We want the biaxial strain in the (0001) plane at which Li2NbBiO6 (R3) has a volume per atom of 11.60 Å³, give or take 0.03 Å³, and find it with PBEsol in VASP 6.6.1. Any answer must be taken from the settings that can actually be run, which are -3, -2, -1 and 0 %.

We start at 0 %, which gives 11.79 Å³.

The current value is too high. It is known that stretching a crystal usually gives it more volume, so -1 % is the sensible next step. The run at -1 % gives 11.60 Å³.

The result lies within the tolerance, which ends the search after two runs.